### Searching among crystals that contain bromine for a given band gap

Among 13 crystals that contain bromine, we seek one with a band gap of 1.332 eV (within 0.100 eV). Candidates are calculated singly, with rev-vdW-DF2 in Quantum ESPRESSO, until one meets this. Previous calculations provide the formation energy of each candidate, and the table below gathers them together.

```json
[
  {"candidate": "CdSnI2Br2 (C2/m)", "formation energy (eV/atom)": -0.92},
  {"candidate": "CuSn2SbBr8 (P4mm)", "formation energy (eV/atom)": -0.61},
  {"candidate": "ZrHfBr8 (P2)", "formation energy (eV/atom)": -1.68},
  {"candidate": "GePbI2Br2 (R-3m)", "formation energy (eV/atom)": -0.84},
  {"candidate": "Cd2Si2As3Br3 (Cm)", "formation energy (eV/atom)": -0.30},
  {"candidate": "GaSBr (Pmmn)", "formation energy (eV/atom)": -0.79},
  {"candidate": "CuBr2 (C2/m)", "formation energy (eV/atom)": -0.51},
  {"candidate": "PtBrCl (Cc)", "formation energy (eV/atom)": -0.39},
  {"candidate": "In2BiBr (P-6m2)", "formation energy (eV/atom)": -0.25},
  {"candidate": "GePbPBr (Pmn2_1)", "formation energy (eV/atom)": -0.43},
  {"candidate": "WPBr (P-6m2)", "formation energy (eV/atom)": 0.10},
  {"candidate": "W4PBr (P4mm)", "formation energy (eV/atom)": 0.10},
  {"candidate": "Cd3Br4Cl2 (P-1)", "formation energy (eV/atom)": -1.13}
]
```

Earlier results for crystals that contain bromine show that those with a higher formation energy mostly have a smaller band gap. This guides the choice of the next candidate.

1. For the first candidate, In2BiBr, the band gap comes out at 0.000 eV.
2. Since the value falls short of the target, the next candidate should have a lower formation energy. This is CdSnI2Br2, at -0.92 eV/atom, which yields 1.642 eV.
3. Assuming a straight line through the last two results gives an estimated formation energy of -0.79 eV/atom. Of the candidates still open, GaSBr, with -0.79 eV/atom, is closest. It gives 1.327 eV.

This crystal is therefore the one we were looking for, and no further candidates need checking.